Biaxial strain in the (001) plane as a handle on the band gap of Ca2Mg2OF6 (Pmmn)

I looked for the biaxial strain in the (001) plane that brings the band gap of Ca2Mg2OF6 (Pmmn) to 4.62 eV, within 0.01 eV, using PBEsol in VASP. We can only run at -2, -1, 0, +1 and +2 %, which means the closest match among those is the best we can report.

First run: +1 %, giving 4.56 eV. That's too low, and from one run there's no telling which way to go, so the second run is at 0 %. It gives 4.62 eV. That sits within the tolerance of the target, so no further runs are needed. Total: two runs.